The aim here is to find the thickness of a film with (11-20) faces at which AuSnBi (P3m1) has a work function of 4.46 eV, to within 0.01 eV. The runs were done with HSE06 in VASP 6.6.1. Structures were relaxed with PBEsol first, and the properties were then calculated on those fixed structures with a different method. Calculations are available only at the following settings: 4.2, 6.3, 8.4 and 10.5 Å.

The search begins at 10.5 Å, which gives 4.19 eV. The first run sat at one end of the available settings and its value came out too low. That leaves only the settings on one side, so the next run uses 8.4 Å, which gives 4.27 eV.

The change went the right way but too little. Pushing on to 6.3 Å gives 4.36 eV. The direction was right, but the step fell short. The next run, at 4.2 Å, gives 4.45 eV. That meets the target within the tolerance, which ends the search after four runs.

The table below lists every run described above, in the order in which they were made.

| thickness (Å) | work function (eV) |
|---|---|
| 10.5 | 4.19 |
| 8.4 | 4.27 |
| 6.3 | 4.36 |
| 4.2 | 4.45 |